Finding the pressure that gives Al3B4N7 (Cm) a target change in volume per atom

The goal is the pressure that brings the change in volume per atom of Al3B4N7 (Cm) to -13.213 %, within 0.400 %. We calculate with r2SCAN+rVV10 in the unnamed code. A run is possible at 2, 4, 6 and 8 GPa, and at no setting in between or beyond.

At 6 GPa, the first calculation yields -11.065 %. Since the value is too high and one run gives no direction, the next run goes to 8 GPa. It returns -13.254 %. With this result inside the tolerance, the search is complete. Interpolating the results, we estimate that exactly -13.213 % occurs at about 7.96 GPa.